Target: a shortest interatomic distance of 3.071 Å for PbSe (rock salt), within 0.002 Å. To get there, the biaxial strain in the plane normal to [111] is changed and each run is calculated in the unnamed plane-wave code with PBEsol. We can set up runs at -2.08, -1.67, -1.25, 0, +0.83 and +2.08 % and at no other setting.

Starting at -2.08 %, the calculation gives 3.032 Å. Current value too low. As stretching a crystal usually moves its atoms apart, -1.67 % is the setting to try now. It gives 3.036 Å. On a linear estimate the target lies at about +1.92 %. The closest setting that can be run is +2.08 %: 3.071 Å. That is within the tolerance of the target, so the search stops here.